Choosing the strain along [0001] under uniaxial stress that gives AlBP2 (R3m) a target maximum zone-centre phonon frequency without LO shift

The task: find the strain along [0001] under uniaxial stress at which AlBP2 (R3m) has a maximum zone-centre phonon frequency without LO shift of 711.22 cm⁻¹, give or take 1.00 cm⁻¹. Each trial is a PET-MAD-S 1.6 calculation run in UPET. Only the settings -0.8, 0, +0.8 and +1.6 % are open to us, so we work with these.

At +0.8 %, the first calculation gives 700.88 cm⁻¹. Too low so far. To see which way the value moves, we make a second run at +1.6 %, which gives 691.11 cm⁻¹. The last two runs define a straight line that meets the target at around -0.05 %. At 0 %, the closest setting, we get 711.67 cm⁻¹. The result falls within the tolerance, so the search is finished after three runs.